We want the biaxial strain in the (10-10) plane at which the in-plane stress of Mg4ZnO5 (R-3m) reaches −8.8 GPa, within 1.0 GPa, and we find it with PBE calculations in the unnamed plane-wave code. We can only run calculations at -3, -1.5, +1.5 and +3 %, so those are the settings we have to work with.

The first run, at −3 %, gives −11.5 GPa. Right now we are too low. Here the physics helps: more stretching needs more tensile stress. That points us to −1.5 %, which gives −5.4 GPa. No setting does the job. The neighbours −3 % and −1.5 % bracket −8.8 GPa, but both miss the tolerance. Of the two, −3 % gets nearest, with −11.5 GPa. Interpolating linearly between them, we would hit −8.8 GPa at about −2.3 %.